Our task is to find the biaxial strain in the (010) plane at which ZnCdW2O8 (P2) has a mean nearest-neighbour distance of 1.881 Å, within 0.001 Å. Calculations with PBEsol, run in VASP, will answer it. Only the settings -3, -1.5, 0, +1.5 and +3 % are open to calculation, and no values in between can be tried.

The first run, at 0 %, gives 1.895 Å. So far the value is too high. Physics gives a clear hint here: stretching a crystal usually moves its atoms apart. Following that hint, we move to -1.5 % and obtain 1.889 Å.

A linear estimate from the last two runs puts the target near -3.5 %. The nearest setting we can use is -3 %, and it gives 1.881 Å. This result lies within the tolerance, which completes the search.